Using r2SCAN in the unnamed plane-wave code, we calculate the minimum direct gap of 13 crystals of space group Pmm2 that contain sulfur one by one until a value of 2.204 eV, within 0.060 eV, is found. For each candidate, the mean nearest-neighbour distance from earlier calculations is given below.

| candidate | mean nearest-neighbour distance (Å) |
|---|---|
| Cd4SeS3 | 2.56 |
| CdPbSeS | 2.67 |
| MgCdSeS | 2.51 |
| MgZr2PbS6 | 2.45 |
| CdHgSeS | 2.58 |
| ZrHfTi2S8 | 2.41 |
| MgZn5S6 | 2.34 |
| Zr2ZnPbS6 | 2.41 |
| Zr2CdPbS6 | 2.50 |
| Zn3CdS4 | 2.36 |
| BeCdSeS | 2.29 |
| Sr2VInS6 | 2.45 |
| HgPbSeS | 2.68 |

Among crystals of space group Pmm2 that contain sulfur, a larger mean nearest-neighbour distance mostly goes with a smaller minimum direct gap, according to earlier results. The search uses this trend.

The calculation begins with Zr2CdPbS6 and yields 1.327 eV. To raise the result, we select Zn3CdS4, with a smaller mean nearest-neighbour distance of 2.36 Å. Its value is 2.248 eV. It is the crystal that was looked for, and the search ends here.